This search addresses the strain along [010] under uniaxial stress at which Si4GeSn (P-1) attains a volume per atom of 23.00 Å³ (tolerance 0.01 Å³), using MACE at the MACE-MPA-0 level. Only the settings -1.5, -1, -0.5 and 0 % were accessible to the calculations.

The search is started at -1 %, where 22.94 Å³ is obtained. Because stretching a crystal usually gives it more volume and the current value was too low, 0 % was chosen for the next run, giving 23.05 Å³. A straight line through the last two runs reaches the target at about -0.45 %. The nearest available setting, -0.5 %, gives 23.00 Å³. With this value, the target of 23.00 Å³ is reached within the tolerance after three runs, and the search was stopped.